# Searching crystals of two elements for a target maximum lasting d-shell moment

Using PBEsol+DMFT in w2dynamics 1.1.5 on the bands of Quantum ESPRESSO 7.5, I calculate the maximum lasting d-shell moment of 16 crystals of two elements one at a time until one gives 4.43 μB within 0.20 μB. All structures come from an earlier relaxation with r2SCAN. The DMFT results are for the paramagnetic state at 600 K. The maximum instantaneous d-shell moment of each candidate is known from earlier calculations and is listed below.

| candidate | structure | max. instantaneous moment of a d shell (μB) |
|---|---|---|
| Fe2O3 | R-3c | 4.7 |
| TiZn | CsCl type | 1.7 |
| RhPb | NiAs type | 1.1 |
| TaRu | Cmmm | 1.5 |
| Ti3Al | Cu3Au type | 1.7 |
| PtRh3 | Cu3Au type | 1.3 |
| Ta2Co | I4/mcm | 1.4 |
| TiW | Fd-3m | 1.6 |
| Nb4Al3 | P6/mmm | 1.7 |
| Nb4O5 | P4_2/nmc | 1.6 |
| MnIn2 | P4/mmm | 3.4 |
| Ti4Al3 | P6/mmm | 1.7 |
| NiGe2 | fluorite | 1.0 |
| Nb4N3 | I4/mmm | 1.6 |
| MnB | I4_1/amd | 2.3 |
| MnS | rock salt | 4.6 |

In earlier results for crystals of two elements, the maximum lasting d-shell moment mostly rises with the maximum instantaneous d-shell moment, so a larger maximum instantaneous d-shell moment points to a larger maximum lasting d-shell moment. I picked candidates on that basis.

Starting with RhPb, I obtain a maximum lasting d-shell moment of 0.04 μB.

The last result falls short, so I turn to MnS, whose maximum instantaneous d-shell moment of 4.6 μB is larger. This gives 4.54 μB.

So this crystal is the one I was looking for, found after two runs.